# Setting the share of Sc replaced by Mn for a target transverse speed of sound in ScS (rock salt)

Which share of Sc replaced by Mn brings the transverse speed of sound of ScS (rock salt) to 3.6 km/s, give or take 0.1 km/s? Runs with r2SCAN in GPAW settle it. The available runs cover 0, 25, 50 and 100 % and nothing in between.

The search opens at 25 %, where the result is 3.9 km/s. The result lies above the target, and one run cannot tell whether to raise or lower the setting. A second run at 100 % probes this and gives 3.3 km/s. A straight line through the last two runs reaches the target at about 62 %. The nearest available setting is 50 %, which gives 3.5 km/s. This lies close enough to the target to end the search.